For Hf3AlN (Cmcm), the share of Hf replaced by Zr is sought at which the mean nearest-neighbour distance comes to 2.349 Å, with a tolerance of 0.001 Å. Each run uses PET-OMAD-S as implemented in UPET. The available runs are restricted to the settings 0, 33.3, 66.7, 83.3 and 100 %.

At 83.3 %, the first run yields 2.371 Å. As the value is too high and its dependence on the setting is not yet known, the next run is placed at 100 %. It gives 2.375 Å. The last step moved away from the target, so the next run is at 66.7 %, on the other side. It gives 2.366 Å. A linear estimate from the last two runs places the target near 4 %. The closest setting available, 0 %, yields 2.349 Å. The value is within the tolerance of the target, so the search stops here, after four runs in total.